Objective: one of 16 crystals that contain niobium with a Debye temperature of 215 K, to within 10 K. Method: MACE-MPA-0 in MACE 0.3.16, one candidate per run.

From earlier calculations, the candidates have the following mean nearest-neighbour distances:

```
candidate                  mean nearest-neighbour distance (Å)
Nb2AlGa5 (Cmmm)                                          2.673
Ba2NbRuO6 (Fm-3m)                                        2.213
HfTi2NbO8 (C2/m)                                         2.016
Nb5W (P2/m)                                              2.805
Nb2WMo2 (I4/mmm)                                         2.773
LiNbO3 (R3c)                                             1.944
TiNb2GeC4 (P3m1)                                         2.015
BaNbO3 (cubic perovskite)                                2.247
TiNb2CN2 (P-3m1)                                         2.164
NbNiSi (half-Heusler)                                    2.449
HfNb2CN2 (I4mm)                                          2.193
TaNb3SiC3 (P3m1)                                         2.272
Y6TaNbO14 (C2/m)                                         2.112
NbW (Cmmm)                                               2.794
HfTaNbSi6 (P2)                                           2.597
NbCoCuAg (Pmmm)                                          2.594
```

For crystals that contain niobium, a lower Debye temperature is mostly found together with a larger mean nearest-neighbour distance, according to earlier results. Candidates are chosen accordingly. The first candidate, Nb2WMo2, gives a Debye temperature of 364 K. This is above the target, so the next candidate has a larger mean nearest-neighbour distance: Nb5W, with a mean nearest-neighbour distance of 2.805 Å. It gives 210 K. This is the crystal that was sought, and the search ends.